This section asks which of 11 films with (110) faces that contain phosphorus reaches a minimum direct gap of 2.048 eV, to within 0.200 eV. Candidates are calculated one by one with PBEsol in Quantum ESPRESSO.

The candidates are listed below together with their mean nearest-neighbour distance. Each value is taken from earlier calculations.

```
candidate     crystal structure                   film  mean nearest-neighbour distance (Å)
ScPO4(110)             I4_1/amd                  9.3 Å                                 1.64
BaLi4P2(110)           I4_1/amd                  6.6 Å                                 2.55
Al2AsP(110)              Pmn2_1                  3.4 Å                                 2.32
GaP(110)            zinc blende                  3.8 Å                                 2.28
Mg2P2O7(110)               C2/m                 10.0 Å                                 1.63
Al2SbP(110)                   –  9 Å, P at the surface                                 2.45
AlP(110)            zinc blende                  3.9 Å                                 2.29
In2PN(110)                    –  8 Å, N at the surface                                 2.25
SrCaPBr(110)             P4/mmm                  6.1 Å                                 2.92
In2SbP(110)                   –  9 Å, P at the surface                                 2.63
GaInP2(110)               I-42d                  4.0 Å                                 2.34
```

Earlier results for films with (110) faces that contain phosphorus point to a relation between mean nearest-neighbour distance and minimum direct gap. A larger mean nearest-neighbour distance mostly comes with a smaller minimum direct gap. The search is guided by this relation. The search starts with BaLi4P2(110), which gives 1.078 eV. A result that is too low calls for a smaller mean nearest-neighbour distance. The candidate Al2AsP(110) has 2.32 Å. It yields 2.609 eV. Line through the last two results: mean nearest-neighbour distance ≈ 2.40 Å. Nearest candidate left is Al2SbP(110) at 2.45 Å. It gives 0.706 eV. A straight line through the last two points indicates a mean nearest-neighbour distance of about 2.36 Å, and GaInP2(110), whose mean nearest-neighbour distance of 2.34 Å is the nearest among the rest, returns 1.960 eV. With 1.960 eV, GaInP2(110) lies within the tolerance. This took four runs.